# Search among crystals that contain tin for a target effective hole mass

rVV10 calculations in the unnamed code are run one candidate at a time to find which of 12 crystals that contain tin has an effective hole mass of 0.49 mₑ, within 0.03 mₑ.

For the candidates, earlier calculations provide the band gap listed here.

| candidate | band gap (eV) |
|---|---|
| CdSn5O6 (Pm) | 0.926 |
| Si3Ge2SnC6 (P-62m) | 1.198 |
| ZnSn3O4 (Pmm2) | 0.717 |
| Ge4Sn4TeSe7 (Pm) | 0.680 |
| Pt2Sn2Se5S3 (Pm) | 0.409 |
| SrSnO2 (P4mm) | 1.256 |
| SnPS3 (Pc) | 1.786 |
| Ca2TiSnO6 (P4mm) | 2.039 |
| TiSnPb2O6 (P4mm) | 1.140 |
| ScGeSnSbSe2S3 (P3m1) | 0.607 |
| Sn4NClF4 (Cm) | 1.733 |
| SnPBr (P3m1) | 0.317 |

Guiding the choice here is a trend from earlier results for crystals that contain tin, in which a larger band gap mostly comes with a larger effective hole mass.

1. First, Pt2Sn2Se5S3 is calculated, giving 0.37 mₑ.
2. Since the result is too low, ScGeSnSbSe2S3 is chosen for its larger band gap (0.607 eV). It gives 0.45 mₑ.
3. A straight line through the last two results puts the target at a band gap of about 0.706 eV. Of those left, ZnSn3O4 comes nearest (0.717 eV), and it gives 0.72 mₑ.
4. From a linear estimate through the last two results, the target lies near a band gap of 0.623 eV. The closest remaining candidate is Ge4Sn4TeSe7, at 0.680 eV, giving 0.47 mₑ.

Here the result falls within the tolerance, identifying this crystal as the one looked for.